Tuning the mean nearest-neighbour distance of WMoSe4 (Pmma) by biaxial strain in the (100) plane

Target: a mean nearest-neighbour distance of 2.5419 Å for WMoSe4 (Pmma), within 0.0007 Å. Parameter: biaxial strain in the (100) plane. Method: MACE-MPA-0+D3(BJ) in MACE 0.3.16. Runs are limited to 0, +1, +2 and +3 %.

Run 1 at 0 % gives 2.5320 Å. The last value is too low. Because stretching a crystal usually moves its atoms apart, the search moves to +1 %. The result there is 2.5367 Å.

A straight line through the last two runs reaches the target at about +2.1 %. The nearest available setting is +2 %, which gives 2.5416 Å. The deviation from the target is within the tolerance, which ends the search.

For reference, the runs are tabulated below in the order in which they were carried out.

```
strain (%)	mean nearest-neighbour distance (Å)
0	2.5320
1	2.5367
2	2.5416
```